Which of these 8 films that contain oxygen has an electron affinity of 3.30 eV, within 0.10 eV? The electron affinity is calculated with PBE in GPAW 26.7.0, one candidate at a time. From earlier calculations, the candidates have the following values of band gap:

<table>
<tr><th>candidate</th><th>crystal structure</th><th>film</th><th>band gap (eV)</th></tr>
<tr><td>MgZnO2(001)</td><td>–</td><td>9 Å, Zn at the surface</td><td>1.302</td></tr>
<tr><td>BaMgC2O6(11-20)</td><td>R-3m</td><td>7.6 Å</td><td>3.798</td></tr>
<tr><td>Sc2TiSiO7(010)</td><td>Cm</td><td>8.8 Å</td><td>3.836</td></tr>
<tr><td>ZnO(001)</td><td>rock salt</td><td>13.0 Å</td><td>0.701</td></tr>
<tr><td>TeO3(100)</td><td>Pnma</td><td>7.9 Å</td><td>0.665</td></tr>
<tr><td>LaNbSi2O8(100)</td><td>I-4m2</td><td>3.5 Å</td><td>1.278</td></tr>
<tr><td>VPO4(100)</td><td>I-4</td><td>10.5 Å</td><td>0.542</td></tr>
<tr><td>AlInO3(100)</td><td>C2/m</td><td>19.2 Å</td><td>2.392</td></tr>
</table>

For films that contain oxygen, earlier results point to a rule: a larger band gap usually means a smaller electron affinity. That guides the choice of candidates.

The search begins with Sc2TiSiO7(010), at 2.55 eV. That is too low, so next comes a crystal with a smaller band gap: BaMgC2O6(11-20), at 3.798 eV. It gives 2.55 eV. Too low. We move to a smaller band gap and try MgZnO2(001) (1.302 eV), which gives 3.28 eV. This is the crystal the search was after, found after three runs.